Objective: a width of the top valence band of 2.6 eV ± 0.1 eV for CuI (zinc blende), reached by adjusting the pressure. Method: PBEsol, run in the unnamed code. Only 0, 0.9, 2.1, 4.5, 9, 15, 22.5 and 30 GPa are available as settings for the runs.

The first run, at 0 GPa, gives 1.7 eV. With 2.1 GPa, the next run gives 1.9 eV. This follows from the first run, which used the outermost setting and returned a value that was too low, so only one side of the range was left to search.

A straight line through the last two runs reaches the target at about 9.45 GPa. The nearest available setting, 9 GPa, gives 2.3 eV. A straight line through the two latest points meets the target near 14.18 GPa, so 15 GPa is chosen. Result: 2.6 eV. This is within tolerance of the target, and the search ends.

Below is the complete list of runs, in the order in which they were performed.

| pressure (GPa) | top valence band width (eV) |
|---|---|
| 0 | 1.7 |
| 2.1 | 1.9 |
| 9 | 2.3 |
| 15 | 2.6 |